Here I determine the share of W replaced by Mo at which YTaW4 (F-43m) reaches a density of 12.576 g/cm³, within 0.300 g/cm³, by calculation with PBEsol in GPAW. Only the following settings can be computed: 0, 25, 50, 75 and 100 %.

Starting at 25 %, I get 14.055 g/cm³. This is too high, and one run does not tell me which way to go, so I try 0 %. It gives 15.327 g/cm³. From the last two points, a straight line gives roughly 54 %. The closest setting I can use is 50 %, and it gives 12.771 g/cm³. The result lies within the tolerance, and I end the search.